# Matching a set minimum direct gap within a group of crystals of three elements

Task: find which of 9 crystals of three elements has a minimum direct gap of 0.307 eV within 0.050 eV, calculating the minimum direct gap with PBE in ABINIT for one candidate at a time. All structures had been relaxed with rev-vdW-DF2 first.

The mean atomic mass, already known, is listed for each candidate:

```
candidate          mean atomic mass (u)
Pb8Se7S (Amm2)                   140.15
CrWSe4 (P-6m2)                    91.95
Ge8Se7S (Cm)                      72.87
Mo2Te3Se (P3m1)                  108.95
Sc2Ge2Te5 (P-3m1)                 97.02
W2Se3S (P3m1)                    106.11
Ge2Sb2Te5 (P-3m1)                114.09
AlB2N3 (P6_3/mmc)                 15.10
CdPbO2 (P4mm)                     87.90
```

Guide: for crystals of three elements, earlier results show a smaller minimum direct gap mostly where the mean atomic mass is higher.

The first candidate is W2Se3S, with a minimum direct gap of 1.242 eV. The result is too high. Ge2Sb2Te5, with the higher mean atomic mass of 114.09 u, follows and gives 0.283 eV. The result meets 0.307 eV within the tolerance, and this crystal is the one looked for.